The aim here is to find the share of Ge replaced by Si that gives GeS2 (P4_2/nmc) a volume per atom of 22.73 Å³, within 0.08 Å³. I ran the calculations with rVV10 in the unnamed plane-wave code. Runs can be done at 0, 25, 50, 75 and 100 % and at no other setting.

I started at 100 %, which gave 21.23 Å³. The first run, made at the limit of the available settings, produced a value that was too low. All remaining candidates therefore lay on one side of it, and of these I took 50 %, which gave 22.02 Å³. Drawing a straight line through the last two results, I expected the target near 5 %. The closest setting I could use was 0 %, which gave 22.74 Å³. Since this lies within the tolerance, no further runs were needed. The search took three runs in total.